This search aims to find the share of P replaced by As at which MoP2 (C2/m) attains a lattice parameter c of 7.6317 Å, to within 0.0100 Å, using PBEsol calculations in VASP. Only the settings 0, 25, 50, 75 and 100 % were available for the calculations, and any answer must be drawn from them.

The search opens with a run at 0 %, which gives 7.4507 Å. With the first run at a limit of the range and its value too low, the search could move in one direction only. It turned next to 25 %, and the result was 7.5045 Å. A linear estimate from the last two runs points to about 84 %, so we run at 75 %, the closest available setting, and obtain 7.6300 Å. This meets the target of 7.6317 Å within the tolerance, and the search stops.